### Finding the share of In replaced by Ga that gives AlIn4As3P2 (Cm) a chosen band gap

For AlIn4As3P2 (Cm), the question is which share of In replaced by Ga brings the band gap to 0.9 eV within 0.1 eV. Calculations with LDA in CP2K 2026.2 were used to find out. It should be said that runs could only be carried out at 0, 25, 50, 75 and 100 %, and no intermediate settings were considered.

At 50 %, the first calculation gives 0.5 eV. Since this is too low and a single run gives no direction, a second run followed at 0 %, giving 0.3 eV.

Since the last step went the wrong way, a run was made on the other side at 100 %, giving 1.2 eV. A linear estimate based on the last two runs gives about 67 %. The nearest available setting is 75 %, and there the result is 0.9 eV. The run at 75 % gives 0.9 eV, close enough to 0.9 eV, and the search stopped here after four runs.

The following table brings together all of the runs, listed in the order they were completed.

| share replaced (%) | band gap (eV) |
|---|---|
| 50 | 0.5 |
| 0 | 0.3 |
| 100 | 1.2 |
| 75 | 0.9 |